Goal of this workflow: a lattice parameter a of 4.2269 Å (within 0.0020 Å) for BaZrO3 (cubic perovskite), reached by adjusting the pressure. Each run is a PBE calculation in VASP. The settings available for a run are 0, 1.5, 3 and 4.5 GPa, and nothing in between.

We start at 1.5 GPa and get 4.2144 Å. So far the value is too low, and pressure usually shortens the lattice parameters. That points to 0 GPa as the next setting, and it gives 4.2282 Å. Since the value is within the tolerance, the workflow stops at this point.